Target: a lattice parameter a of 3.19 Å for HfSn3O8 (Pmmm), within 0.02 Å. The share of Sn replaced by Si is varied. Runs use PBEsol in VASP 6.6.1. Runs are available only at 0, 33.3, 66.7 and 100 %.

First run: 100 %, giving 2.81 Å. The first run sat at an extreme setting and came out too low. That leaves settings on one side only. 33.3 % is next. It gives 3.09 Å. The last two runs, joined by a straight line, point to about 9 %. The closest available setting is 0 %, which gives 3.20 Å. That is close enough to 3.19 Å. Search done after three runs.